**Which of the crystals that contain hafnium has the required maximum zone-centre phonon frequency without LO shift**

The problem is to find which of 14 crystals that contain hafnium has a maximum zone-centre phonon frequency without LO shift of 559.84 cm⁻¹, within 30.00 cm⁻¹. The maximum zone-centre phonon frequency without LO shift is calculated with PBEsol in Quantum ESPRESSO, for one candidate at a time. Earlier calculations provide the mean nearest-neighbour distance for every candidate. These values are collected below.

| candidate | structure | mean nearest-neighbour distance (Å) |
|---|---|---|
| HfSn3O8 | I-42m | 2.023 |
| Zr3HfO8 | P-43m | 2.089 |
| HfSi5N8 | I-4 | 1.757 |
| HfSiO4 | Cmmm | 1.849 |
| Hf2SiN4 | spinel | 1.927 |
| HfAlAu2 | Heusler | 2.829 |
| HfGeO4 | P-42_1m | 1.935 |
| Hf2TiN3 | P-3m1 | 2.192 |
| HfGeN2 | P4/mmm | 2.226 |
| HfNi2Sn | Heusler | 2.684 |
| HfSe | WC type | 2.693 |
| HfPtGe | half-Heusler | 2.647 |
| Hf3TiN4 | P4/mmm | 2.172 |
| Zr2HfTiN4 | P4/mmm | 2.235 |

For crystals that contain hafnium, earlier results indicate that the maximum zone-centre phonon frequency without LO shift is mostly lower where the mean nearest-neighbour distance is larger. The choice of candidate is guided accordingly.

The search starts at HfGeN2, whose calculated maximum zone-centre phonon frequency without LO shift is 451.61 cm⁻¹. This is too low, so a crystal with a smaller mean nearest-neighbour distance is taken next: Zr3HfO8, with a mean nearest-neighbour distance of 2.089 Å. It gives 716.69 cm⁻¹. Assuming a straight-line relation between the last two results, we arrive at a mean nearest-neighbour distance of about 2.170 Å. Taking Hf3TiN4, at 2.172 Å the nearest remaining, we find 656.50 cm⁻¹. The result exceeds the target. We therefore turn to Hf2TiN3, whose mean nearest-neighbour distance is larger at 2.192 Å, and obtain 551.66 cm⁻¹. The result matches the target of 559.84 cm⁻¹ within the tolerance, so this is the crystal we were looking for.